Search across crystals that contain lanthanum for a given c-axis product of resistivity and mean free path

The aim is to find, among 11 crystals that contain lanthanum, one with a c-axis product of resistivity and mean free path of 12.4 ×10⁻¹⁶ Ω m² within 2.0 ×10⁻¹⁶ Ω m². Candidates are calculated one by one using r2SCAN in the unnamed plane-wave code.

Earlier calculations give the following values of volume per atom for the candidates.

\begin{tabular}{lrr}
\hline
candidate & structure & volume per atom (Å³) \\
\hline
LaRu2 & P6/mmm & 22.8 \\
LiLaSi3 & I4mm & 18.8 \\
La2CuPd & P4/mmm & 24.5 \\
La2C & R-3m & 28.2 \\
La3Sb2S & P-3m1 & 31.9 \\
LaAlGa & P-6m2 & 24.7 \\
LaGa3Pt & I4mm & 20.1 \\
LaRh2Si2 & I4/mmm & 17.6 \\
LaAlSi & P-6m2 & 23.1 \\
LaCu2 & P6/mmm & 20.6 \\
LaN2 & I4/mmm & 14.5 \\
\hline
\end{tabular}

Among crystals that contain lanthanum, a larger volume per atom has mostly gone with a larger c-axis product of resistivity and mean free path in earlier results. The search uses this to decide which candidate to try.

First, La2C is calculated, giving 34.5 ×10⁻¹⁶ Ω m². Since the value is too high, LaRu2 is tried next because of its smaller volume per atom of 22.8 Å³. Its result is 25.1 ×10⁻¹⁶ Ω m². Drawing a straight line through the two most recent results points to a volume per atom near 15.5 Å³. We therefore try LaN2 (14.5 Å³) and obtain 6.0 ×10⁻¹⁶ Ω m². A linear estimate from the last two results suggests a volume per atom of roughly 17.3 Å³. The nearest remaining candidate is LaRh2Si2, at 17.6 Å³, which yields 11.1 ×10⁻¹⁶ Ω m². This crystal meets the target of 12.4 ×10⁻¹⁶ Ω m², which concludes the search after four runs.